Calculations with GFN1-xTB in tblite are made for one candidate after another, to find which of 12 crystals that contain tin has a band gap of 0.727 eV within 0.100 eV.

For each candidate, previous calculations provide the volume per atom, as shown below.

| candidate | volume per atom (Å³) |
|---|---|
| Si4GeSnN8 (R3m) | 9.5 |
| GeSnC14 (P-42m) | 7.3 |
| Si5SnC6 (C2) | 11.5 |
| Si4Ge4SnC (Imm2) | 20.8 |
| TaSi8SnC10 (Pm) | 11.7 |
| Si5SnC6 (R3) | 11.6 |
| SiGe10Sn (Pm) | 24.7 |
| Si8Ge2SnC (Cm) | 20.7 |
| Ge7Sn (R3) | 22.7 |
| Si6Ge7Sn (R3) | 23.6 |
| Si4SnC7 (P-6) | 13.3 |
| Si6GeSnC8 (Cm) | 11.6 |

For crystals that contain tin, previous results indicate that the band gap is mostly smaller where the volume per atom is larger. Candidates are chosen accordingly. The calculation for Si4GeSnN8, the first candidate, gives a band gap of 2.846 eV. The result exceeds the target, so the search turns to a larger volume per atom. With Si8Ge2SnC, whose volume per atom is 20.7 Å³, the value is 0.000 eV. As the value is below the target, Si4SnC7 is tried next, having a smaller volume per atom (13.3 Å³). It yields 0.714 eV. This crystal is the one sought, and the search ends here.